## Biaxial strain in the (001) plane needed to reach a target volume per atom in Ba2ScNbO6 (P4/mmm)

We look for the biaxial strain in the (001) plane at which the volume per atom of Ba2ScNbO6 (P4/mmm) equals 13.90 Å³, allowing a tolerance of 0.03 Å³. The answer comes from calculations with LDA in VASP. The data set covers the settings -1.6, -0.8, 0, +0.8 and +1.6 % and no others.

We begin at +0.8 %, where the calculation gives 13.75 Å³. Because stretching a crystal usually gives it more volume, a result that is too low tells us which side to search on. The next run uses +1.6 % and gives 13.91 Å³. That result is close enough to the target of 13.90 Å³, and no further runs are needed.